A search over biaxial strain in the (010) plane for a chosen minimum direct gap of AlGa3O6 (Cm)

Calculations with HSE06@PBE in GPAW 26.7.0 were used to determine at which biaxial strain in the (010) plane the minimum direct gap of AlGa3O6 (Cm) came to 4.555 eV, within 0.010 eV. Before these calculations, the structures had been relaxed using PBEsol. Runs were possible at -1.5, -1, -0.5 and 0 % and at no intermediate or further settings.

The first value obtained, at 0 %, was 4.525 eV.

At the outermost setting the value was too low. This left the settings on one side only, and of these -0.5 % was taken next. It gave 4.573 eV. No setting met the tolerance. The neighbouring settings -0.5 % and 0 % bracketed the target of 4.555 eV, and the nearer result came from -0.5 %, at 4.573 eV. Linear interpolation between them placed the target at about -0.31 %.